### Setting the lattice parameter c of Cd2SeS (P3m1) by adjusting the share of Se replaced by Te

We look for the share of Se replaced by Te that brings the lattice parameter c of Cd2SeS (P3m1) to 7.09 Å, allowing a deviation of 0.01 Å. Each run uses PET-OMat-S in UPET 0.3.1. Calculations can only be carried out at the following settings: 0, 33.3, 66.7 and 100 %.

Starting at 66.7 %, we obtain 7.19 Å.

Too high so far. To learn which way the value moves, we make a second run at 33.3 %, which gives 7.09 Å. Since this value lies within the tolerance, no further run is needed.